Which of 10 crystals of space group I4/mmm that contain palladium has a maximum atomic spin moment of 2.790 μB (tolerance 0.040 μB)? Candidates are evaluated sequentially with PBEsol in VASP. For each candidate, the volume per atom is available from earlier calculations and is given in the table below.

| candidate | volume per atom (Å³) |
|---|---|
| Mn2Fe2Co10NiPd | 10.70 |
| Fe3Pd2 | 12.87 |
| Fe2PdPt | 13.28 |
| Cr2Pd5Pt | 14.11 |
| FeCo2Pd | 11.79 |
| MnCo2NiPd12 | 13.83 |
| NdPd2Si2 | 17.19 |
| FePdPt2 | 14.17 |
| EuPd2Si2 | 17.24 |
| Fe2Pd | 12.63 |

Previous results for crystals of space group I4/mmm that contain palladium establish a tendency for the maximum atomic spin moment to be larger where the volume per atom is larger. The search makes use of this. The first candidate, Mn2Fe2Co10NiPd, gives a maximum atomic spin moment of 2.695 μB. The value falls short of the target. FeCo2Pd, whose volume per atom is larger at 11.79 Å³, is calculated next. It gives 2.709 μB. The last value lies below the target. Moving to a larger volume per atom, Fe2Pd (12.63 Å³) is calculated, and 2.717 μB is obtained. The result is too low. Next is a crystal with a larger volume per atom: Fe3Pd2, with 12.87 Å³. It gives 2.793 μB. With this result, the crystal matching the target of 2.790 μB is found.